This search goes through 13 films that contain gallium to find a surface energy of 0.450 J/m², within 0.050 J/m². One candidate is calculated at a time, using PBE in VASP 6.6.1. For each candidate, the mean nearest-neighbour distance is already known from previous calculations. The table lists these values.

| candidate | crystal structure | film | mean nearest-neighbour distance (Å) |
|---|---|---|---|
| AlGa2As2N(100) | I-4m2 | 5.7 Å | 2.22 |
| AlGa2P3(100) | Cmc2_1 | 17.5 Å | 2.36 |
| GaInSb2(11-20) | R3m | 9.1 Å | 2.73 |
| ScAl2GaN4(010) | Cm | 6.5 Å | 1.87 |
| GaP(110) | zinc blende | 7.8 Å | 2.36 |
| GaSe(11-20) | NiAs type | 7.7 Å | 2.60 |
| Ga2Te3(010) | Cc | 19.3 Å | 2.62 |
| GaNi2As(100) | Pmn2_1 | 5.2 Å | 2.33 |
| GaInN2(10-10) | R-3m | 5.5 Å | 1.98 |
| GaBP2(100) | P-4m2 | 12.3 Å | 2.11 |
| GaInSbP(11-20) | R3m | 6.4 Å | 2.54 |
| Al2GaInN4(100) | I-4 | 4.6 Å | 1.84 |
| Ga5SbAs2P2(11-20) | R3m | 8.1 Å | 2.43 |

The search relies on a trend seen in earlier results for films that contain gallium. Those with a larger mean nearest-neighbour distance mostly have a lower surface energy.

1. The search starts with GaSe(11-20), which gives 0.051 J/m².
2. The value lies below the target, so the next candidate needs a smaller mean nearest-neighbour distance. AlGa2P3(100), with 2.36 Å, gives 0.635 J/m².
3. By a linear estimate from the last two results, the target lies near a mean nearest-neighbour distance of 2.44 Å. The closest candidate left is Ga5SbAs2P2(11-20) (2.43 Å). It gives 0.503 J/m².
4. The last two results, on a straight line, point to a mean nearest-neighbour distance of about 2.46 Å. Among those left, GaInSbP(11-20) is closest with 2.54 Å. Its result is 0.326 J/m².

The search ends without a match. Based on the results so far and the rule that guided the search, the wanted crystal should have a mean nearest-neighbour distance between 2.43 Å and 2.54 Å. None of the untried candidates falls in that range. The closest result was that of Ga5SbAs2P2(11-20), at 0.503 J/m².